Here's the question. At what biaxial strain in the (010) plane does the strain normal to the plane of TiAlCoMo (Pmmm) reach -1.28 %, within 0.30 %? We answer it with PET-OMat-S calculations in UPET 0.3.1. Runs are possible at -3, -1.5, +1.5 and +3 %. That's the full list.

Start with -3 %. It comes out at 3.07 %.

Right now we are too high. Here is the physics: a crystal that is stretched in a plane usually gets thinner across it. That points to -1.5 %. The result is 1.45 %.

A linear estimate from the last two runs says about +1.0 %. Closest available is +1.5 %. It gives -1.39 %.

This one is within the tolerance. So we are finished. It took three runs.